# Screening crystals that contain iron by maximum zone-centre phonon frequency without LO shift

Which of 15 crystals that contain iron has a maximum zone-centre phonon frequency without LO shift of 718.3 cm⁻¹, within 20.0 cm⁻¹? We calculate the maximum zone-centre phonon frequency without LO shift for one candidate at a time, with MACE-MPA-0 in MACE. Here is the mean nearest-neighbour distance of each candidate, as known from earlier calculations.

| candidate | structure | mean nearest-neighbour distance (Å) |
|---|---|---|
| NdFe3B4 | Pm | 2.0019 |
| Fe3Ni2Re3 | Amm2 | 2.5559 |
| Fe3Co2Ni7 | Pmm2 | 2.5002 |
| MnFeNiPt | Cmmm | 2.5717 |
| FeW3 | Fm-3m | 2.6918 |
| Sc2Ga4FeGe2 | I4/mmm | 2.5708 |
| SrFePdGe2 | I-4m2 | 2.6451 |
| Ca2TaFeO6 | P4/mmm | 2.0996 |
| Zr2Fe2AsI | R3m | 2.5158 |
| La2FeBiO6 | R-3 | 2.1507 |
| FeCo2Pt3 | Pmmm | 2.6675 |
| FeRuSi4 | R-3m | 2.3535 |
| Fe2Ni5Pt | Cmmm | 2.5141 |
| Fe3NiPt3Ir | P2/m | 2.6267 |
| ThAl8Fe4 | I4/mmm | 2.6168 |

For crystals that contain iron, earlier results link the two properties: when the mean nearest-neighbour distance is larger, the maximum zone-centre phonon frequency without LO shift is mostly lower. We choose candidates with this in mind.

1. First we calculate Sc2Ga4FeGe2. We get 274.2 cm⁻¹.
2. This is too low. So we pick a crystal with a smaller mean nearest-neighbour distance: NdFe3B4, with 2.0019 Å. It gives 701.7 cm⁻¹.

This crystal fits the target of 718.3 cm⁻¹. We end the search here.